# Locating a target value of maximum zone-centre phonon frequency without LO shift among crystals that contain tellurium

The aim of this search is to identify, among 12 crystals that contain tellurium, one whose maximum zone-centre phonon frequency without LO shift equals 250 cm⁻¹ to within 20 cm⁻¹. Each candidate was calculated individually with SevenNet 0.13.0 at the SevenNet-l3i5 level. The table below gives the volume per atom of each candidate, taken from earlier calculations.

| candidate | structure | volume per atom (Å³) |
|---|---|---|
| InBiTeO | P4/nmm | 24.5 |
| CaMg2HgTe4 | R3m | 29.2 |
| Li3NbTe3S | R3m | 32.7 |
| FePb2TeO6 | Fm-3m | 13.5 |
| ZnCdTe2 | P3m1 | 33.0 |
| Ca4TeCI2 | C2/m | 30.4 |
| SbTe | rock salt | 31.8 |
| SrPb2TeO6 | Fm-3m | 15.9 |
| GaSbTe3 | Cc | 36.0 |
| MgZnHg3Te5 | Cm | 34.9 |
| Sc4TeSeO4 | Cmmm | 16.2 |
| CdHgTeS | P3m1 | 31.5 |

Previous results for crystals that contain tellurium show a general tendency for the maximum zone-centre phonon frequency without LO shift to be lower when the volume per atom is larger, and candidates were chosen with this in mind.

The first candidate is Sc4TeSeO4, for which the maximum zone-centre phonon frequency without LO shift comes out at 589 cm⁻¹. The value lies above the target. The next candidate, Ca4TeCI2, has a larger volume per atom of 30.4 Å³ and yields 476 cm⁻¹. Being above the target, this result points to a larger volume per atom. GaSbTe3, with 36.0 Å³, was therefore calculated next and gives 190 cm⁻¹. A linear estimate from the two most recent results places the target near a volume per atom of 34.8 Å³. The nearest remaining candidate is MgZnHg3Te5, with 34.9 Å³, which yields 231 cm⁻¹. This crystal is therefore the one sought, and the search ends here.